Question: at which pressure does the volume per atom of SrNbSeO2 (P4/mmm) reach 15.250 Å³, within 0.070 Å³? Calculations with LDA in SIESTA answer it. Calculations can be done at 0, 5, 10 and 15 GPa and at no other settings.

A first run at 10 GPa yields 15.659 Å³.

The value so far is too high. Since pressure lowers the volume per atom, the next run uses 15 GPa, which gives 15.242 Å³. That is close enough to the target of 15.250 Å³, and the search stops after two runs.